Density of states near the Fermi level of crystals that contain zirconium and selection of a candidate

A crystal with a density of states near the Fermi level of 1.419 states/eV per atom, within a tolerance of 0.030 states/eV per atom, is sought among 14 crystals that contain zirconium. Calculations are performed one crystal at a time, with PBEsol in GPAW. The mean atomic mass is known for all candidates, as shown in the table.

| candidate | structure | mean atomic mass (u) |
|---|---|---|
| Sc2ZrAs2S2 | Pmmm | 56.4 |
| Zr3Ta2 | P3m1 | 127.1 |
| Zr3Ta2Al | R32 | 110.4 |
| ZrTaGe2 | Pmm2 | 104.4 |
| ZrTaCN | P4/mmm | 74.5 |
| Zr2NiPt | P4/mmm | 109.1 |
| CaZrMn4Si4 | C2/m | 46.3 |
| SrZrZn4Sb4 | P2/m | 92.7 |
| ZrHfMo4 | F-43m | 108.9 |
| Zr3Hf2Ga | P-6m2 | 116.7 |
| ZrNb3N4 | Pm-3m | 53.2 |
| ZrCoSiGe | Pm | 62.7 |
| ZrTiCo2Si4 | Pm | 46.2 |
| Zr3TiN4 | I4/mmm | 47.2 |

Among crystals that contain zirconium, a higher mean atomic mass has mostly been found together with a higher density of states near the Fermi level in earlier results, and the search is guided accordingly. A first calculation for ZrTaGe2 gave a density of states near the Fermi level of 0.475 states/eV per atom. To bring the value up, the next pick had a higher mean atomic mass. It was Zr3Ta2, whose mean atomic mass was 127.1 u, and the result was 1.438 states/eV per atom. The result lies within the tolerance, and the crystal is taken as the one that was looked for.